Here the search runs over 10 crystals that contain indium, seeking a minimum direct gap of 1.82 eV within 0.06 eV. We compute one candidate at a time, with revTPSS in VASP 6.6.1.

We already have the formation energy for each candidate from previous calculations:

| candidate | formation energy (eV/atom) |
|---|---|
| Sc3AlInN5 (R3m) | -1.3487 |
| ScInB2S6 (R-3) | -0.7649 |
| Al2Ga2InSb5 (Cm) | -0.0748 |
| Cs2AlInH6 (Fm-3m) | -0.1491 |
| Al2InAsP2 (I-4m2) | -0.3903 |
| In3AsP2 (P3m1) | -0.1558 |
| In2AsP (R3m) | -0.1587 |
| Al3In2As3P2 (Imm2) | -0.3495 |
| Al2Ga2InAs5 (Cm) | -0.3311 |
| InBO3 (R-3c) | -2.0319 |

We choose with a rule drawn from earlier results for crystals that contain indium: a higher formation energy mostly means a smaller minimum direct gap.

For the first candidate, Al3In2As3P2, the calculation gives 1.41 eV. That is too low, so next we take a crystal with a lower formation energy: ScInB2S6, whose formation energy is -0.7649 eV/atom. It gives 1.79 eV. That matches 1.82 eV within the tolerance, so this crystal is the one sought, found after two runs.